# Picking one of the crystals of three elements by its volume per atom

The task: among 11 crystals of three elements, find one whose volume per atom is 13.19 Å³, within 0.50 Å³. We run MACE-MPA-0 in MACE 0.3.16 for one crystal at a time.

Here is the mean atomic mass of each candidate. These values are already known.

```
candidate  structure  mean atomic mass (u)
RuMo2N3       Cmc2_1                    56
AlPtW6          Pm-3                   166
TiSnO4          R-3m                    38
Ti6SiGe2       P-62m                    51
KSbO2           R-3m                    48
NdSbTe        P4/nmm                   131
Er3InN         Pm-3m                   126
Zr3HfC4         Cmmm                    63
BaHf3O6          R3m                    77
ZnFe6Si         P2/m                    54
HfSi5C6         P3m1                    33
```

Earlier results for crystals of three elements show that those with a higher mean atomic mass mostly have a larger volume per atom. We use this to guide the choice.

1. We begin with RuMo2N3 and get 9.82 Å³.
2. This is too low, so we go to a crystal with a higher mean atomic mass. That is BaHf3O6, with 77 u. Its result is 13.72 Å³.
3. A linear estimate through the last two points gives a mean atomic mass of about 74 u. Among the remaining crystals, Zr3HfC4 is nearest (63 u). We get 13.06 Å³.

It meets the target within the tolerance. We have found our crystal.